# Identifying a crystal with a given maximum zone-centre phonon frequency without LO shift among crystals that contain copper

Which of the 11 crystals that contain copper has a maximum zone-centre phonon frequency without LO shift of 296.4 cm⁻¹, within 5.0 cm⁻¹? To answer this, candidates were calculated one after another with PET-OMat-S in UPET. The table below gives the mean nearest-neighbour distance of every candidate as known from previous calculations.

\begin{tabular}{lrr}
\hline
candidate & structure & mean nearest-neighbour distance (Å) \\
\hline
Ti2Cu2Ag & R3m & 2.717 \\
NiCu3Ag2 & C2/m & 2.609 \\
Mn3Cu3AsP2 & P-62m & 2.385 \\
AlCoCuPt & P4mm & 2.513 \\
CaCuBi & P6\_3mc & 2.869 \\
InCu2Ag3 & P-6m2 & 2.763 \\
InCo2CuO4 & C2/m & 1.960 \\
MnCu5 & Cmmm & 2.561 \\
Al3NiCuRh & Amm2 & 2.530 \\
Ti3Cu2Mo & P4/mmm & 2.672 \\
CuIr2 & P4/mmm & 2.470 \\
\hline
\end{tabular}

Among crystals that contain copper, earlier results show that a larger mean nearest-neighbour distance generally goes with a lower maximum zone-centre phonon frequency without LO shift. This trend guided the choice of candidates.

For the first candidate, InCu2Ag3, the calculation gave 193.3 cm⁻¹. The result lies below the target. The next candidate, MnCu5, has a smaller mean nearest-neighbour distance (2.561 Å) and gave 246.8 cm⁻¹. Linear estimation from the two most recent results points to a mean nearest-neighbour distance of about 2.374 Å. Among the remaining crystals, Mn3Cu3AsP2, with 2.385 Å, is closest and gave 313.4 cm⁻¹. A linear estimate based on the two latest results puts the target near a mean nearest-neighbour distance of 2.430 Å. The nearest remaining candidate is CuIr2, with 2.470 Å, which yielded 294.1 cm⁻¹. As the value lies within the tolerance, this is the crystal sought, found after four runs.